Among 8 crystals of three elements, one with an effective hole mass of 0.6 mₑ, within 0.1 mₑ, is sought. The effective hole mass is obtained with LDA in FLEUR, one candidate per run. The crystal structures were relaxed with r2SCAN+rVV10 before these calculations.

For each candidate, the minimum direct gap from earlier calculations is given below.

| candidate | structure | minimum direct gap (eV) |
|---|---|---|
| ZnSnO2 | P4mm | 1.81 |
| Ge2Bi2Se5 | P-3m1 | 0.33 |
| Ge2OF2 | C2/m | 3.22 |
| Sc4GeTe7 | P-3m1 | 1.03 |
| CdSnO2 | P4/nmm | 1.23 |
| MgSnS2 | P4/nmm | 0.97 |
| As2Te2Se | R-3m | 0.43 |
| Ge2Sb2S5 | P-3m1 | 0.40 |

To steer the search, the trend from earlier results for crystals of three elements is used. Where the minimum direct gap is larger, the effective hole mass is mostly larger as well.

The first candidate is Sc4GeTe7, with an effective hole mass of 0.4 mₑ. To bring the value up, CdSnO2 is calculated next, with a larger minimum direct gap of 1.23 eV. It yields 0.7 mₑ. The result matches the target of 0.6 mₑ within the tolerance, so this crystal is the one sought.